Calculations with PBE in VASP show at which biaxial strain in the (001) plane the band gap of HfO2 (P4_2/nmc) comes to 4.293 eV, within 0.020 eV. Only the settings -2, -1, 0, +1 and +2 % are available for runs.

We start at 0 %. The result is 4.683 eV. The result exceeds the target. We need a second point to find the direction. At +1 % we get 4.491 eV. Drawing a straight line through the last two results gives about +2.0 %. The run at +2 %, the nearest setting, yields 4.284 eV. This meets the target of 4.293 eV within the tolerance. The search ends after three runs.